# Searching crystals of space group P4mm that contain oxygen for a target elastic constant C11

Which of 12 crystals of space group P4mm that contain oxygen has an elastic constant C11 of 195.9 GPa, within 7.0 GPa? The elastic constant C11 is calculated with MACE-MPA-0 in MACE for one candidate at a time.

Listed below is the mean nearest-neighbour distance of each candidate, taken from earlier calculations.

| candidate | mean nearest-neighbour distance (Å) |
|---|---|
| LaInCu2Te2O2 | 2.4783 |
| ZrNbPb2O6 | 2.1263 |
| Th2BiIO2 | 2.7101 |
| Mg2ZnHgO4 | 2.0844 |
| Th2SbIO2 | 2.6995 |
| WTeO6 | 1.9170 |
| Mg2ZnCuO4 | 2.1233 |
| KNbSO2 | 2.2313 |
| NaTi2BiO6 | 1.9642 |
| Ti2SnPbO6 | 1.9813 |
| Th2PIO2 | 2.6270 |
| Th2AsIO2 | 2.6284 |

Among crystals of space group P4mm that contain oxygen, a larger mean nearest-neighbour distance has mostly gone with a lower elastic constant C11 in earlier results, and this guides the search.

Calculated first, Mg2ZnHgO4 gives 260.2 GPa. That is too high, so a crystal with a larger mean nearest-neighbour distance comes next: LaInCu2Te2O2, whose mean nearest-neighbour distance is 2.4783 Å. It gives 105.7 GPa. A straight line through the last two results puts the target at a mean nearest-neighbour distance of about 2.2483 Å. Of those left, KNbSO2 comes nearest (2.2313 Å), and it gives 126.1 GPa. Next, because the value is too low, comes Mg2ZnCuO4, whose mean nearest-neighbour distance of 2.1233 Å is smaller. Its result is 290.2 GPa. On a straight line through the two latest results, the target lies near a mean nearest-neighbour distance of 2.1854 Å. Among the remaining candidates, ZrNbPb2O6 (2.1263 Å) is closest and yields 197.7 GPa. Since this is within the tolerance of the target value, this crystal is the one that was looked for, found after five runs.